The question was which of 15 crystals that contain tungsten reaches a maximum zone-centre phonon frequency without LO shift of 269 cm⁻¹ within 30 cm⁻¹, and we answered it by calculating one candidate at a time with PW91 in SIESTA.

Earlier calculations provide the mean nearest-neighbour distance for the candidates, as summarised in the table.

<table>
<tr><th>candidate</th><th>structure</th><th>mean nearest-neighbour distance (Å)</th></tr>
<tr><td>Li2TiWO6</td><td>R3</td><td>1.91</td></tr>
<tr><td>WSe3</td><td>P6/mmm</td><td>2.48</td></tr>
<tr><td>WO3</td><td>P6/mmm</td><td>1.92</td></tr>
<tr><td>TiAlWC</td><td>R3m</td><td>2.29</td></tr>
<tr><td>WS3</td><td>P6/mmm</td><td>2.34</td></tr>
<tr><td>IrWO4</td><td>Cmmm</td><td>1.99</td></tr>
<tr><td>WO2</td><td>rutile</td><td>1.99</td></tr>
<tr><td>RuWO4</td><td>Cmmm</td><td>1.97</td></tr>
<tr><td>WMoO6</td><td>P4mm</td><td>1.83</td></tr>
<tr><td>TaAlWC</td><td>R3m</td><td>2.32</td></tr>
<tr><td>TiWCN</td><td>R3m</td><td>2.14</td></tr>
<tr><td>WMoO6</td><td>Fm-3m</td><td>1.91</td></tr>
<tr><td>WO3</td><td>P4/nmm</td><td>1.84</td></tr>
<tr><td>W2MoO9</td><td>Cmmm</td><td>1.91</td></tr>
<tr><td>ZrW2</td><td>cubic Laves</td><td>2.87</td></tr>
</table>

Earlier results for crystals that contain tungsten show that those with a larger mean nearest-neighbour distance mostly have a lower maximum zone-centre phonon frequency without LO shift, which guides the choice among these candidates.

A first calculation for WS3 yields a maximum zone-centre phonon frequency without LO shift of 458 cm⁻¹. The result exceeds the target, so the next choice was WSe3, with its larger mean nearest-neighbour distance of 2.48 Å. It gives 256 cm⁻¹. This lies within the tolerance around the target of 269 cm⁻¹, so this crystal is the one sought, found after two runs.